### Determination of the strain along [100] under uniaxial stress that gives BaSrZr2O6 (P4/mmm) a prescribed density

The aim is to establish the strain along [100] under uniaxial stress for which the density of BaSrZr2O6 (P4/mmm) lies within 0.01 g/cm³ of 5.88 g/cm³. To this end, runs at several settings were made with PET-OMAD-S+D3(BJ) in UPET. Only the settings -0.75, 0, +0.75 and +1.5 % are accessible to calculation.

The search begins at 0 %, where the value obtained is 5.94 g/cm³. The value obtained so far is too high. Since stretching a crystal usually lowers its density, the next run is made at +0.75 %, which gives 5.91 g/cm³. Drawing a straight line through the two most recent results, one expects the target at roughly +1.50 %. At +1.5 %, the nearest setting to this, the value is 5.88 g/cm³. It agrees with the target of 5.88 g/cm³ within the tolerance, which concludes the search.

The runs described above are listed below in the order in which they were carried out.

| strain (%) | density (g/cm³) |
|---|---|
| 0 | 5.94 |
| 0.75 | 5.91 |
| 1.5 | 5.88 |